Finding the share of Cu replaced by Pd at which CoNiCu2 (Pmm2) reached a chosen lattice parameter a

For CoNiCu2 (Pmm2), we looked for the share of Cu replaced by Pd at which the lattice parameter a was 2.52 Å, give or take 0.01 Å. We ran SevenNet-l3i5 in SevenNet at one setting after another. We restricted ourselves to 0, 25, 50 and 75 %, because no calculations could be carried out at any other setting.

At 25 %, the first calculation gave 2.58 Å. The value was above the target, but a single run did not show the direction to move in. We tried 75 % next and got 2.70 Å. We drew a straight line through the last two results. It crossed the target at about 0 %, so we ran the nearest available setting, 0 %, and got 2.52 Å. The value lay within the tolerance, and the search was complete after three runs.